Which of 10 crystals that contain nitrogen has a band gap of 4.1 eV, within 0.1 eV? You calculate the band gap for one candidate at a time with LDA in SIESTA. The crystal structures were relaxed with PBEsol before these calculations. For each candidate you already know the mean atomic mass, as listed here.

```
candidate  structure  mean atomic mass (u)
NaAg2BN2      I4/mmm                    46
ScAlInN3        I4mm                    38
TaNbN         P4/nmm                    96
TiTaCN        P4/mmm                    64
Ga2InN3        P-3m1                    49
Nb8N5         P4/mmm                    63
NbMoN2           P-6                    54
AlBN2           P3m1                    16
ScAlGa2N4      P-42m                    33
Mg2SiSnN4        I-4                    31
```

Among crystals that contain nitrogen, those with a higher mean atomic mass mostly have a smaller band gap in earlier results, and this guides our choice.

1. For NaAg2BN2, the first candidate, you obtain 0.0 eV.
2. The value is too low. Next is Mg2SiSnN4, whose mean atomic mass of 31 u is lower, and the result is 2.3 eV.
3. A straight line through the two latest results reaches the target at a mean atomic mass of about 19 u. The best match left is AlBN2 (16 u), and it yields 4.1 eV.

The value is close enough to 4.1 eV, so this crystal is the answer.